Adjusting the pressure to set the lattice parameter a of GeSb2Te2S2 (R3m)

The search concerned GeSb2Te2S2 (R3m): at which pressure would its lattice parameter a be 3.9889 Å, within 0.0060 Å? It was carried out with rev-vdW-DF2 in VASP. Only the settings 0, 2, 4 and 6 GPa were open to calculation.

At 0 GPa, the first calculation yielded 4.0654 Å. Because pressure usually shortens the lattice parameters, and the value up to this point was too high, 2 GPa was taken as the next setting. It yielded 4.0231 Å. A linear estimate from the last two runs placed the target near 3.6 GPa. The run was made at the nearest available setting, 4 GPa, and gave 3.9864 Å. Since the value was within the tolerance, the search concluded, having required three runs in all.